Calculations with PBEsol in VASP are used to find the biaxial strain in the (001) plane at which the volume per atom of Al5Co3 (Pm) matches 12.747 Å³, with a tolerance of 0.030 Å³. Runs were possible at -2, -1, 0, +1 and +2 % only, and the discussion below is confined to these settings.

As a starting point, the calculation at -1 % gives 12.403 Å³.

At 0 %, the calculation gives 12.566 Å³. This setting was selected because the preceding value was too low and because stretching a crystal usually gives it more volume.

The straight line defined by the last two results crosses the target at roughly +1.1 %. The run at +1 %, the nearest setting, gives 12.736 Å³.

This lies within the tolerance, and the search therefore ends after three runs.